Calculations with PET-OMAD-S in UPET 0.3.1 were run on one candidate at a time to find which of 16 crystals that contain lead had a Debye temperature of 181.36 K, within 5.00 K.

The table below gives the known mean atomic mass of each candidate.

```
candidate           mean atomic mass (u)
Cd2Pb3Te5 (C2/m)                   148.4
Si5PbN8 (Pm)                        32.8
Cd3PbS4 (Pm-3m)                     84.1
ZnCu2PbS4 (I-42m)                   66.0
CaPbTe2 (P4/mmm)                   125.6
CdPb3Te4 (R-3m)                    155.6
SiGe4SnPb2 (I-4)                   106.5
Pb4TeS3 (Pm-3m)                    131.6
SiGe4Sn8Pb3 (P3m1)                 118.1
GePb5C4 (R3m)                      115.7
CaPbS2 (P4/mmm)                     77.8
Sn2Pb6TeSe7 (Pm)                   135.1
ZnPbTe2 (R-3m)                     131.9
KPb3 (R-3m)                        165.2
CdPb3S4 (R-3m)                     107.8
Ge5Pb3 (Pm)                        123.1
```

In earlier results for crystals that contain lead, a lower Debye temperature was mostly found where the mean atomic mass was higher. This trend guided the search.

The first calculation, for Si5PbN8, gave 648.83 K.

Since the last result exceeded the target, CdPb3Te4 was tried next, as its mean atomic mass of 155.6 u was higher. It gave 149.20 K.

A straight line through the last two results put the target at a mean atomic mass of about 147.7 u. Of the remaining candidates, Cd2Pb3Te5 came nearest, with 148.4 u, and it gave 161.85 K.

Since the last result fell short of the target, Sn2Pb6TeSe7 was tried next, as its mean atomic mass of 135.1 u was lower. It gave 182.61 K.

Its result lay close enough to the target of 181.36 K, so this was the crystal that was looked for.